We want to find the share of B replaced by Si at which AlBAs2 (P-4m2) has a maximum gap near the Fermi level of 0.571 eV, to within 0.005 eV. The calculations use PBE in the unnamed code. Calculations can be done at 0, 6.25, 12.5 and 25 % and at no other settings.

Starting at 12.5 %, we obtain 0.554 eV. This lies below the target. To see which way the value moves, we run at 6.25 % as well and get 0.572 eV. That meets the target, so we stop after two runs. Interpolated between the runs, the setting for exactly 0.571 eV comes out near 6.60 %.